### Search among crystals that contain yttrium for a set formation energy

Which of these 8 crystals that contain yttrium has a formation energy of -0.6359 eV/atom, within 0.0900 eV/atom? We calculate the formation energy one candidate at a time, using LDA in VASP. From earlier calculations, the mean nearest-neighbour distance of every candidate is known. It is listed below.

\begin{tabular}{lr}
\hline
candidate & mean nearest-neighbour distance (Å) \\
\hline
YSc4InN6 (Cmmm) & 2.20 \\
Y2ScInN4 (R-3m) & 2.32 \\
YCoO3 (R-3c) & 1.94 \\
YInAg3Au (R3m) & 2.85 \\
YPt5 (P6/mmm) & 2.71 \\
Y2ScAlGaIn3N8 (Cm) & 2.23 \\
YAlO3 (P3m1) & 1.96 \\
Sm2YZn4Cd (R-3m) & 2.95 \\
\hline
\end{tabular}

For crystals that contain yttrium, earlier results show a trend: those with a larger mean nearest-neighbour distance mostly have a higher formation energy. The search uses this.

1. Start: Y2ScInN4, with a formation energy of -1.6085 eV/atom.
2. Too low. We choose YPt5, with a larger mean nearest-neighbour distance of 2.71 Å. It gives -0.6664 eV/atom.

This is the crystal in question, and the search is done.